The biaxial strain in the (0001) plane is varied until the volume per atom of NbAl10W (P312), calculated with PBE in GPAW, lies within 0.040 Å³ of 16.393 Å³. Calculations are available only at 0, +1, +2 and +3 %.

Starting at +1 %, the value is 16.153 Å³. +3 % comes next and gives 16.618 Å³. It was chosen because the value so far is too low and stretching a crystal usually gives it more volume.

By a straight line through the last two points the target lies at about +2.0 %. The run at +2 %, nearest to it, gives 16.387 Å³. That is close enough to 16.393 Å³. The search needed three runs in all.